I searched 11 crystals that contain zirconium for a maximum zone-centre phonon frequency without LO shift of 685.31 cm⁻¹, with a tolerance of 20.00 cm⁻¹, calculating one candidate at a time with PBEsol in the unnamed code. For each candidate, the mean nearest-neighbour distance is known from earlier calculations and is shown below.

| candidate | mean nearest-neighbour distance (Å) |
|---|---|
| Zr4AlSiN2 (P-6m2) | 2.4069 |
| ZrHfCN (P3m1) | 2.2848 |
| ZrTi2NbN4 (R3m) | 2.1507 |
| ZrSiN2 (P4/mmm) | 2.2233 |
| ZrInAgTe3 (P2_1/m) | 2.8869 |
| ZrHfPb2O6 (Pmm2) | 2.1299 |
| ZrPd7As2 (I4/mmm) | 2.5712 |
| Ba3ZrNb2O9 (P-3m1) | 2.2079 |
| Na2La2Zr3O10 (I4/mmm) | 2.1018 |
| ZrTiZn2O6 (R3) | 1.9523 |
| ZrTiC2 (P-3m1) | 2.2384 |

For crystals that contain zirconium, earlier results show that those with a larger mean nearest-neighbour distance mostly have a lower maximum zone-centre phonon frequency without LO shift, so I used that to guide the choice.

First I calculated ZrPd7As2 and got 229.53 cm⁻¹. The value is too low, so ZrTiZn2O6 is tried next for its smaller mean nearest-neighbour distance of 1.9523 Å. It gives 742.93 cm⁻¹. A linear estimate from the last two results gives a mean nearest-neighbour distance of roughly 2.0218 Å, so I went with Na2La2Zr3O10 (2.1018 Å), the closest left, and got 772.15 cm⁻¹. That result for Na2La2Zr3O10 goes against the trend, so the mean nearest-neighbour distance alone doesn't decide it. I continued from this point. With the value too high, the next candidate is Ba3ZrNb2O9, with a larger mean nearest-neighbour distance (2.2079 Å). It yields 712.83 cm⁻¹. A straight line through the last two results puts the target at a mean nearest-neighbour distance of about 2.2571 Å. Of the candidates left, ZrTiC2 comes nearest with 2.2384 Å, and it gives 691.26 cm⁻¹. This is the one, and the search ends here.